# Locating the pressure that yields a desired maximum zone-centre phonon frequency without LO shift for CdAs2O6 (P-31m)

The aim is a maximum zone-centre phonon frequency without LO shift of 733.61 cm⁻¹ (tolerance 1.00 cm⁻¹) for CdAs2O6 (P-31m), to be reached by varying the pressure. Calculations use PBEsol in Quantum ESPRESSO 7.5. Only the settings 0, 1.5, 3 and 6 GPa are admissible for the calculations.

Starting from 0 GPa, the calculation gives 720.16 cm⁻¹.

The first run used a setting at one end of the available range and gave a value below the target, so only settings on one side remain. The next run, at 3 GPa, gives 733.87 cm⁻¹.

The search is complete after two runs, since this value matches the target within the tolerance.